The aim is to find, among 16 crystals of space group Pmm2 that contain tin, one with a mean nearest-neighbour distance of 2.466 Å within 0.030 Å. Candidates are calculated one by one using PBE in VASP 6.6.1.

Below, the candidates are listed together with their mean atomic mass, which is known beforehand.

| candidate | mean atomic mass (u) |
|---|---|
| SrZr2SnO6 | 48.5 |
| CoNiSn2 | 88.8 |
| Hg2Sn2TeSeS2 | 113.7 |
| In3Cu4Sn | 89.7 |
| CuAu5Sn2 | 160.7 |
| Ta5NbHgSn | 164.6 |
| Cd3Pt3SnSb | 145.4 |
| Cu3Ag3SnSb | 94.3 |
| Ca2ZrSnO6 | 38.6 |
| ZnSnAsP | 72.5 |
| GeSn2C | 80.5 |
| Ba2TiSnSe6 | 91.5 |
| GeSn | 95.7 |
| ZrHfSiSnO8 | 45.4 |
| Si2GeSn | 61.9 |
| InCu6Sn | 76.9 |

The search draws on a trend seen in earlier results for crystals of space group Pmm2 that contain tin, where a higher mean atomic mass mostly comes with a larger mean nearest-neighbour distance.

1. First, CoNiSn2 is calculated, giving 2.554 Å.
2. The result lies above the target. We therefore move to a lower mean atomic mass and try InCu6Sn (76.9 u), which gives 2.588 Å.
3. The result for InCu6Sn moved away from the target, contrary to the rule of thumb, so the mean atomic mass does not determine the outcome on its own. The search continues. As the value exceeds the target, a crystal with a lower mean atomic mass is chosen next. This is Si2GeSn, at 61.9 u, and the result is 2.473 Å.

As this falls within the tolerance, the search ends with this crystal after three runs.